**Uniaxial stress of Si2GeC (R3m) as a function of strain along [0001] under uniaxial stress**

For Si2GeC (R3m), I searched for the strain along [0001] under uniaxial stress that gives a uniaxial stress of -5.91 GPa, within 0.50 GPa. The runs used PET-OMat-S in UPET. The runs are limited to -3, -1.5, +1.5 and +3 %.

The first run, at +3 %, gives 4.40 GPa. The current value is too high. The relevant fact here is that more stretching needs more tensile stress. Following it, the next setting is +1.5 %. That run gives 2.42 GPa. The last step helped, but not enough. -3 %, further along, gives -5.77 GPa. That is within the tolerance, so the search stops here.